**Choosing the strain along [0001] under uniaxial stress that gives Co2Ni2PdPt (P3m1) a target mean nearest-neighbour distance**

The strain along [0001] under uniaxial stress is varied until the mean nearest-neighbour distance of Co2Ni2PdPt (P3m1) lies within 0.0010 Å of 2.4872 Å. The mean nearest-neighbour distance is obtained with PBEsol in the unnamed plane-wave code. Only the settings -1.6, -0.8, 0, +0.8 and +1.6 % are available for calculation.

Run 1 is at -0.8 % and gives 2.4720 Å. The last result was too low. The relevant physical fact is that stretching a crystal usually moves its atoms apart. Accordingly, 0 % was chosen next. This run gave 2.4779 Å.

A linear estimate gives about +1.26 %. The nearest setting that can be used is +1.6 %. It gives 2.4867 Å. The deviation from 2.4872 Å is within the tolerance. In total, the search took three runs.